Which of 14 crystals of space group P3m1 that contain sulfur has a formation energy of -0.36 eV/atom, within 0.02 eV/atom? To answer this, the formation energy was calculated for one candidate at a time with PBE+D3(BJ) in Quantum ESPRESSO 7.5. The table that follows gives the mean atomic mass of each candidate, known in advance.

```
candidate    mean atomic mass (u)
Ga3InSe3S                      74
Ga4Tl4Se7S                    105
Ga3InS4                        57
Al4TeSeS2                      47
In2SeS                         85
BiAsS2                         87
Ga4SeS3                        57
Hg6SeS5                       120
Sn4SeS7                        65
GaTlSeS                        96
GaIn3Se2S2                     80
GaInSeS                        74
Al8Te2Se3S3                    50
Sn2TeSeS2                      85
```

Among crystals of space group P3m1 that contain sulfur, a higher mean atomic mass has mostly gone with a higher formation energy in earlier results, and the choice of candidates follows this trend.

1. First in line is GaInSeS, yielding -0.57 eV/atom.
2. Since the value falls short, a candidate with a higher mean atomic mass comes next. That is Ga4Tl4Se7S (105 u), which gives -0.32 eV/atom.
3. From a straight line through the two most recent results, the target corresponds to a mean atomic mass of roughly 100 u. The nearest remaining candidate, GaTlSeS (96 u), gives -0.35 eV/atom.

Because this result lies within the tolerance, this crystal is the one sought, identified after three runs.